At which strain along [100] under uniaxial stress does the minimum direct gap of InAlN2 (P-4m2) reach 2.110 eV, within 0.006 eV? I answer this with r2SCANh calculations in the unnamed code. All calculations start from structures relaxed with another method, r2SCAN. For this exercise, runs are possible at 0, +1, +2 and +3 % only.

I begin with 0 %, which yields 2.192 eV. Too high on the first run, at a setting that cannot be pushed further: so the remaining candidates all lie on one side. The next run uses +1 % and gives 2.152 eV. By a straight line through the two most recent points, the target lies at about +2.1 %. At +2 %, the closest setting I can use, I get 2.113 eV. Close enough: the search finishes here, after three runs in total.